Of 11 crystals of space group Pm, we looked for one with a minimum direct gap of 2.2 eV to within 0.1 eV, calculating the minimum direct gap with RPBE in SIESTA for one candidate at a time.

The table below lists the mean nearest-neighbour distance of each candidate from earlier calculations.

<table>
<tr><th>candidate</th><th>mean nearest-neighbour distance (Å)</th></tr>
<tr><td>Mg2Zn2SeS3</td><td>2.45</td></tr>
<tr><td>TiWO5</td><td>1.87</td></tr>
<tr><td>Zn2Cd2SeS3</td><td>2.47</td></tr>
<tr><td>YGa3N4</td><td>2.01</td></tr>
<tr><td>Ga3AlN4</td><td>1.95</td></tr>
<tr><td>HfWO5</td><td>1.91</td></tr>
<tr><td>Ga3InN4</td><td>2.01</td></tr>
<tr><td>ZnCd5Se5S</td><td>2.62</td></tr>
<tr><td>WSnO5</td><td>1.93</td></tr>
<tr><td>Zn2Hg2SeS3</td><td>2.48</td></tr>
<tr><td>MgZnCd2O4</td><td>2.07</td></tr>
</table>

In earlier results for crystals of space group Pm, the minimum direct gap was mostly smaller when the mean nearest-neighbour distance was larger. The candidates were chosen with this in mind.

The first candidate was Zn2Cd2SeS3, with a minimum direct gap of 1.1 eV. Since the result was too low, we chose Ga3AlN4, with a smaller mean nearest-neighbour distance of 1.95 Å. It gave 2.2 eV. It met the target of 2.2 eV, so no further crystals were examined.